# Screening crystals that contain bromine for a chosen density

Here 8 crystals that contain bromine are screened for a density of 4.7 g/cm³, with a tolerance of 0.2 g/cm³, by calculating one candidate after the other with PBE in the unnamed plane-wave code.

Below are the candidates together with their mean atomic mass, which is known already.

```
candidate         mean atomic mass (u)
SrBr3 (P4/mmm)                    81.8
RbBr (P2_1/m)                     82.7
Sc2Br (I4/mmm)                    56.6
BeBr2 (P4_2/mnm)                  56.3
Hf4Br (F-43m)                    158.8
PtBr (wurtzite)                  137.5
CsBr2 (R-3m)                      97.6
Ta2Br (I4_1/amd)                 147.3
```

Earlier results for crystals that contain bromine show that those with a higher mean atomic mass mostly have a higher density, which helps guide the choice of the next candidate. Sc2Br was calculated first and gives a density of 3.2 g/cm³. That is too low, so the next candidate should have a mean atomic mass that is higher: SrBr3, with 81.8 u. It gives 4.6 g/cm³. Since this meets the target value 4.7 g/cm³, the search is finished.